Finding a crystal with a set electron affinity among films that contain sulfur

The task is to pick out, from 11 films that contain sulfur, a crystal whose electron affinity is 3.355 eV within 0.040 eV. Candidates are run one after another with HSE06@PBE in GPAW 26.7.0. These calculations use geometries relaxed earlier with LDA.

Earlier calculations already give the band gap of every candidate. Listed below.

```
candidate       crystal structure    film  band gap (eV)
PbS(001)                rock salt  14.6 Å           1.02
ZnCd2SeS2(010)                 Cm   8.0 Å           2.79
Zn2SeS(11-20)                P3m1   5.8 Å           3.54
MgS(10-10)                 P6_3mc   6.9 Å           4.19
MgSnTeS(11-20)                R3m  18.3 Å           0.81
Mg3ZnS4(110)               P4/mmm  12.7 Å           2.36
HfSnS3(010)                  Pnma   3.7 Å           2.98
AgGaS2(110)                 I-42d   4.0 Å           3.63
Na2S(110)            antifluorite  15.8 Å           3.34
IrSbS(100)                 Pmn2_1   3.8 Å           0.79
MgSnSeS(11-20)                R3m   5.9 Å           2.28
```

For films that contain sulfur, a larger band gap has mostly gone with a smaller electron affinity in earlier results. This guides the choice here.

For Zn2SeS(11-20), taken first, the calculated electron affinity is 3.119 eV. Since the last result is too low, tried Na2S(110) (a smaller band gap, 3.34 eV) and got 2.018 eV. The result for Na2S(110) moved away from the target, against the rule of thumb, so band gap is not all that counts. Carrying on. Result below target. Next candidate IrSbS(100), whose band gap of 0.79 eV is smaller. It gives 4.451 eV. From a linear estimate the target should lie at a band gap of about 1.94 eV. The nearest candidate still untried is MgSnSeS(11-20), at 2.28 eV, which gives 2.941 eV. The value is too low, so the next pick has a smaller band gap. PbS(001), with 1.02 eV, gives 3.335 eV. This crystal meets the target of 3.355 eV. Search ended after five runs.